We search for the strain along [1-100] under uniaxial stress that brings the volume per atom of FeNi2Pt (P-6m2) to 12.51 Å³, with a tolerance of 0.01 Å³. Each run uses PBE in VASP. The calculations can be set up for the following settings and no others: -2.4, -1.2, 0, +1.2 and +2.4 %.

The first run, at 0 %, gives 12.62 Å³.

So far the result is too high. We know that stretching a crystal usually gives it more volume. This points to -1.2 % as the next setting, which gives 12.56 Å³.

From the last two runs, a linear estimate gives roughly -2.2 %. The nearest setting is -2.4 %, with a result of 12.51 Å³.

This meets the target of 12.51 Å³ within the tolerance, and the search stops.